The aim is to find the pressure at which GaCdCuO3 (P3m1) has a lattice parameter a of 3.02 Å, to within 0.01 Å. Each run uses PBEsol in Quantum ESPRESSO. The accessible settings are limited to 0, 4, 8 and 12 GPa.

A first calculation at 0 GPa yields 3.05 Å.

The current result is too high, and pressure usually shortens the lattice parameters. This points to 8 GPa as the next setting. The run there gives 3.00 Å.

By a linear estimate from the two most recent runs, the target lies at about 4.8 GPa. At 4 GPa, the nearest available setting, the result is 3.02 Å.

The search ends here, after three runs. The result is within the tolerance.